We look for the pressure that brings the density of GaIn4Sb4As (R-3m) to 7.268 g/cm³, to within 0.010 g/cm³, with LDA calculations run in CP2K. Calculations are limited to the settings 0, 0.5, 1 and 2 GPa.

The run at 2 GPa comes first and returns 7.422 g/cm³. The value so far is too high. Since pressure raises the density, the next setting is 1 GPa, which gives 7.317 g/cm³.

The linear estimate from the last two runs is about 0.53 GPa, so the next run is at 0.5 GPa, the closest available setting: 7.263 g/cm³. That meets the target 7.268 g/cm³ within the tolerance. Search complete after three runs.

The following table gives every run described above, listed in the order of execution.

| pressure (GPa) | density (g/cm³) |
|---|---|
| 2 | 7.422 |
| 1 | 7.317 |
| 0.5 | 7.263 |